# Finding the pressure that gives NbVO5 (Cm) a chosen lattice parameter a

We asked at which pressure the lattice parameter a of NbVO5 (Cm) reaches 12.22 Å, to within 0.01 Å, and answered this with PBE calculations in CP2K 2026.2. The setting can take only the values 0, 4, 8, 12 and 16 GPa, and no other values were available for the calculations.

At 4 GPa, the first calculation yields 12.35 Å. Our value is too high. We know that pressure usually shortens the lattice parameters, so the next setting to try is 12 GPa, and it yields 12.22 Å. With this, the target of 12.22 Å is met within the tolerance, and the search is finished after two runs.